Matching a wanted band gap within a set of films that contain nitrogen

This brief records a search among 10 films that contain nitrogen for a band gap of 1.445 eV (tolerance 0.100 eV). Each candidate is calculated in turn with the unnamed plane-wave code at the r2SCAN level.

The mean nearest-neighbour distance of each candidate is known from earlier calculations and is listed below.

| candidate | crystal structure | film | mean nearest-neighbour distance (Å) |
|---|---|---|---|
| KCSN(010) | Pbcm | 16.4 Å | 1.72 |
| TaNb2N3(010) | Amm2 | 8.9 Å | 2.15 |
| ZrN(001) | rock salt | 18.2 Å | 2.26 |
| BN(110) | zinc blende | 7.6 Å | 1.51 |
| TiW2CN2(11-20) | P-6m2 | 5.7 Å | 2.06 |
| Hf4N3(100) | I4/mmm | 11.2 Å | 2.21 |
| Mg2ZnSi3N6(010) | Cm | 13.8 Å | 1.76 |
| Al4PN3(11-20) | P3m1 | 8.2 Å | 1.90 |
| Hf3CN2(110) | I4/mmm | 4.6 Å | 2.20 |
| MgMoN2(11-20) | P6_3/mmc | 7.2 Å | 2.01 |

Among films that contain nitrogen, a larger mean nearest-neighbour distance has in earlier results mostly gone together with a smaller band gap. The search makes use of this tendency.

The first result, for Hf3CN2(110), is 0.000 eV. The result is too low, so a crystal with a smaller mean nearest-neighbour distance is taken next: MgMoN2(11-20), with a mean nearest-neighbour distance of 2.01 Å. It gives 0.232 eV. Since the value falls short of the target, the next candidate has a smaller mean nearest-neighbour distance. This is Mg2ZnSi3N6(010) (1.76 Å), which yields 1.568 eV. Being too high, the last result points to a larger mean nearest-neighbour distance. Al4PN3(11-20), with 1.90 Å, is calculated next and gives 1.404 eV. Since the value is sufficiently close to the target of 1.445 eV, this is the crystal that was being looked for. The search required four runs.